Find the strain along [001] under uniaxial stress that brings the maximum zone-centre phonon frequency without LO shift of Ba2GeO4 (I4/mmm) to 550 cm⁻¹ within 2 cm⁻¹. Calculations use r2SCAN in the unnamed plane-wave code. We may carry out runs at -1, 0, +1 and +2 % and at no intermediate or additional settings.

At 0 % the result is 536 cm⁻¹. The value is below the target. With a single run the direction is unknown, so we try +2 %, which gives 513 cm⁻¹. A straight line through the two latest results meets the target near -1.2 %, so the next run is at -1 %: 549 cm⁻¹. That lies within the tolerance, and the search is complete after three runs.